Ta2NbN3 (P-6): volume per atom against biaxial strain in the (0001) plane

Task: find the biaxial strain in the (0001) plane at which the volume per atom of Ta2NbN3 (P-6) reaches 11.425 Å³, within 0.030 Å³. Calculations with PET-OMat-S in UPET 0.3.1. Runs are available only at -3.6, -2.4, -1.2 and 0 %.

First run at 0 % gives 11.643 Å³.

Because stretching a crystal usually gives it more volume, a value that is too high calls for a step toward -1.2 %. Run at -1.2 %: 11.439 Å³.

The result is close enough to 11.425 Å³. Search ends.